# Adjustment of biaxial strain in the (001) plane to reach the required mean nearest-neighbour distance of Ta2O5 (Cmmm)

For Ta2O5 (Cmmm), the biaxial strain in the (001) plane is varied until the mean nearest-neighbour distance equals 1.8865 Å within 0.0020 Å. Each run is an LDA calculation in SIESTA. Calculations can be carried out for -3.6, -2.4, -1.2 and 0 % only, and at no other setting.

Starting at 0 %, the calculation gives 1.9170 Å.

Stretching a crystal usually moves its atoms apart. With the value too high, this points to -1.2 % as the next setting. Result: 1.9018 Å.

Drawing a straight line through the last two points puts the target near -2.4 %. The run at -2.4 %, the closest available setting, gives 1.8865 Å.

This satisfies the tolerance, so no further runs are needed. Total: three runs.